Among 13 films with (110) faces, which one reaches an ionisation energy of 4.159 eV, to within 0.100 eV? Candidates are calculated one by one with PBEsol in GPAW. For each candidate, the table below lists the band gap from earlier calculations.

| candidate | crystal structure | film | band gap (eV) |
|---|---|---|---|
| H4BrN(110) | P-43m | 8.4 Å | 3.77 |
| MgF2(110) | rutile | 9.8 Å | 5.89 |
| SrCaSbI(110) | P4/mmm | 16.5 Å | 0.22 |
| LiInSe2(110) | I-42d | 4.2 Å | 2.29 |
| SrTe(110) | rock salt | 14.0 Å | 1.46 |
| Zn2CdS3(110) | Cmc2_1 | 11.7 Å | 2.11 |
| MgSiAs2(110) | I-42d | 4.2 Å | 1.12 |
| InAgSe2(110) | I-42d | 8.6 Å | 1.06 |
| AlInP2(110) | I-42d | 6.0 Å | 0.68 |
| RbInS2(110) | I-42d | 7.8 Å | 2.05 |
| Li3Sb(110) | Fm-3m | 6.9 Å | 0.62 |
| CuCl(110) | zinc blende | 11.2 Å | 1.50 |
| C(110) | diamond | 7.5 Å, H-capped | 2.16 |

Among films with (110) faces, the band gap and the ionisation energy have mostly risen together in earlier results: where the band gap is larger, the ionisation energy is usually higher. The search uses this as a guide.

Starting with H4BrN(110), the ionisation energy is 5.571 eV. Since the value is too high, a smaller band gap is needed. LiInSe2(110) has 2.29 eV and gives 5.988 eV. The result for LiInSe2(110) goes against the guide, so band gap cannot be the only factor. The search continues from here. Since the value is too high, a smaller band gap is needed. SrCaSbI(110) has 0.22 eV and gives 3.460 eV. The last two results, on a straight line, call for a band gap near 0.79 eV. AlInP2(110) comes closest with 0.68 eV and gives 5.544 eV. A linear estimate from the last two results gives a band gap of about 0.37 eV. The closest remaining candidate is Li3Sb(110) (0.62 eV). Its result is 4.136 eV. With this, the crystal that meets the target of 4.159 eV is found, and the search ends.